Selecting from crystals that contain germanium by extinction coefficient at 193 nm

This search identifies, among 12 crystals that contain germanium, a crystal whose extinction coefficient at 193 nm equals 2.1 within 0.1, calculating one candidate at a time (r2SCAN, VASP 6.6.1).

From earlier calculations, the candidates have the following band gaps:

| candidate | band gap (eV) |
|---|---|
| Zn2Cu4SiGeSe8 (Amm2) | 0.3 |
| Sr2SiGeO6 (Pmma) | 1.7 |
| Ge3PbTe4 (R3m) | 0.7 |
| GeSe2 (Pbcn) | 0.0 |
| Sr2SiGeO6 (P4/mmm) | 1.9 |
| TiGeO4 (I-4) | 4.6 |
| Cu2HgGeTe3S (Cm) | 0.0 |
| NiIrGe2 (P2_1/c) | 0.0 |
| NiGe (Pnma) | 0.0 |
| GeSnO4 (I-4) | 3.4 |
| Cu2GeS3 (Imm2) | 0.0 |
| GeSnO3 (cubic perovskite) | 2.1 |

Earlier results for crystals that contain germanium show that a larger band gap mostly goes with a lower extinction coefficient at 193 nm, which guides the choice.

1. We start with Zn2Cu4SiGeSe8, whose extinction coefficient at 193 nm comes out as 1.7.
2. The value is too low. GeSe2, with a smaller band gap (0.0 eV), gives 2.1.

This crystal fulfils the requirement, and the search is complete after two runs.